## Crystals that contain aluminium screened by density

Which of 9 crystals that contain aluminium has a density of 3.71 g/cm³, within 0.10 g/cm³? We calculate the density with PBEsol+D3(BJ) in the unnamed code, one candidate at a time.

The mean atomic mass is already known for every candidate. Here it is:

```
candidate,mean atomic mass (u)
Mg2Al2Se5 (P-3m1),55
AlAgS2 (I-42d),50
Al2O3 (R3m),20
AlGaIn2O6 (R3),42
ZnAlGaO4 (R3m),32
AlAuS2 (P6_3/mmc),72
Al2O3 (C2/m),20
CaAl2 (cubic Laves),31
AlInO3 (R32),38
```

Earlier results for crystals that contain aluminium show that those with a higher mean atomic mass mostly have a higher density. We use this to guide the choice. First up is Mg2Al2Se5, with a density of 4.17 g/cm³. The result is too high. We move to a lower mean atomic mass and take AlGaIn2O6 (42 u). It gives 6.55 g/cm³. The rule of thumb fails for AlGaIn2O6. Its result is further from the target. Other things matter besides the mean atomic mass. We go on. We are above the target. So we look for a lower mean atomic mass. Al2O3 (R3m), at 20 u, gives 3.78 g/cm³. So the search ends here, after three runs. This is the crystal we wanted.